Here we search among crystals. There are 13 crystals of space group P4/nmm to choose from. We want a basal-plane product of resistivity and mean free path of 14.34 ×10⁻¹⁶ Ω m² (within 0.50 ×10⁻¹⁶ Ω m²). Each calculation uses VASP with PBEsol and covers one candidate. The table below lists the volume per atom for each candidate. These values come from earlier calculations.

| candidate | volume per atom (Å³) |
|---|---|
| PdPt | 14.746 |
| AgPd | 15.495 |
| AuRh | 15.275 |
| TiNbCu | 15.061 |
| TiTaCu | 15.152 |
| CrFe | 10.944 |
| TiVSi | 13.986 |
| LaRuSi | 20.769 |
| ZrAu | 19.321 |
| CoRu | 11.878 |
| InBi | 29.288 |
| ZrTiGe | 17.944 |
| Cu2Sn | 15.438 |

For crystals of space group P4/nmm, past results show a trend. When the volume per atom is larger, the basal-plane product of resistivity and mean free path is mostly larger as well. We let this guide the search.

Candidate one is CrFe, with a result of 5.44 ×10⁻¹⁶ Ω m². Since the value is too low, a crystal with a larger volume per atom is chosen next. This is ZrTiGe, with 17.944 Å³, and it gives 14.25 ×10⁻¹⁶ Ω m². Target met. The result for ZrTiGe is 14.25 ×10⁻¹⁶ Ω m². The search took two runs in all.